Sought: the strain along [001] under uniaxial stress that gives PbS (rock salt) a minimum direct gap of 0.632 eV ± 0.005 eV. Method: r2SCAN. Program: VASP. Calculations are available only at -1.2, 0, +1.2 and +2.4 %.

An initial calculation at +1.2 % gives 0.703 eV. This is too high. The direction of the dependence is not yet known, so a second run is made at +2.4 %. It gives 0.722 eV. The last step moved the value away from the target. The next run is therefore on the other side, at -1.2 %, and gives 0.631 eV. The deviation from the target 0.632 eV is within the tolerance, so the search stops here. Exactly 0.632 eV corresponds, by interpolation between the runs, to about -1.17 %.